Selection among crystals with the zinc-blende structure by band gap

The search covers 11 crystals with the zinc-blende structure. Its aim is a band gap of 1.63 eV, within 0.09 eV. Each step is one calculation with MS2 in GPAW. Relaxation of the structures was done separately, with PBE.

The mean atomic mass of each candidate is already known. The table lists it.

```
candidate  mean atomic mass (u)
InN                          64
ZnS                          49
AlP                          29
SiGe                         50
PtSi                        112
AlSb                         74
GaAs                         72
AlN                          20
GaN                          42
GaP                          50
InP                          73
```

For crystals with the zinc-blende structure, the mean atomic mass and the band gap tend to move in opposite directions. A higher mean atomic mass usually means a smaller band gap. The search uses this pattern.

The calculation for SiGe comes first. Its band gap is 1.00 eV.

The target is higher. Hence AlP is tried, whose mean atomic mass is lower at 29 u. Its value is 2.03 eV.

The last two results, joined by a straight line, suggest a mean atomic mass of about 37 u. Among those left, GaN (42 u) is closest, and it gives 1.64 eV.

This crystal is the one that was looked for.